To establish the strain along [100] under uniaxial stress that gives CuAg5Sn2 (Pmm2) a density of 9.67 g/cm³, within 0.01 g/cm³, a series of PET-MAD-S 1.6 calculations is run in UPET. Calculations are available only at -2.4, -1.2, 0, +1.2 and +2.4 %.

At 0 %, the starting point, the calculation gives 9.64 g/cm³. So far the result is too low. It is known that stretching a crystal usually lowers its density. The search therefore moves to −2.4 %, and the result there is 9.70 g/cm³. On a linear estimate from the last two points, the target would be met at about −1.2 %. A run at −1.2 %, the nearest setting available, gives 9.67 g/cm³. With this result inside the tolerance, the search is complete after three runs.